### Setting the mean nearest-neighbour distance of Al4Te2SeS (P3m1) by means of the pressure

To find the pressure that gives Al4Te2SeS (P3m1) a mean nearest-neighbour distance of 2.5102 Å within 0.0010 Å, I ran a series of PBE+D3(BJ) calculations with ABINIT. Only a fixed set of settings could be run, namely 0, 0.5, 1 and 2 GPa.

At 0 GPa, the first calculation yielded 2.5166 Å.
The last result was too high, and because pressure usually brings the atoms closer together, the following run used 0.5 GPa. It returned 2.5107 Å.
This is within the tolerance, so the search ended there after two runs.